## Finding a crystal with a chosen minimum direct gap among crystals of space group R-3

The task is to find, among 9 crystals of space group R-3, a crystal with a minimum direct gap of 1.1 eV, to within 0.1 eV. Each candidate is calculated separately with SCAN in VASP 6.6.1.

For every candidate, the formation energy is already known from earlier calculations. Here they are.

```
candidate  formation energy (eV/atom)
CrIn6O12                      -1.7421
VAuO3                         -1.5356
VCuO3                         -1.9562
In6TeO12                      -1.7530
In6MoO12                      -1.9075
VAgO3                         -1.8541
La2ScAlO6                     -3.8156
LiVO3                         -2.5685
In6WO12                       -1.9485
```

For crystals of space group R-3, earlier results suggest a pattern. Where the formation energy is higher, the minimum direct gap is mostly smaller. We let this guide the search.

1. Our first calculation is for VAgO3. The minimum direct gap is 1.6 eV.
2. Too high. To bring the value down, we move to a higher formation energy. The next candidate is VAuO3 with -1.5356 eV/atom, and it gives 0.6 eV.
3. From the last two points, a straight line gives a formation energy of about -1.6949 eV/atom for the target. We pick CrIn6O12, whose formation energy of -1.7421 eV/atom is nearest, and obtain 1.1 eV.

The result lies within the tolerance, so we have found the crystal we wanted after three runs.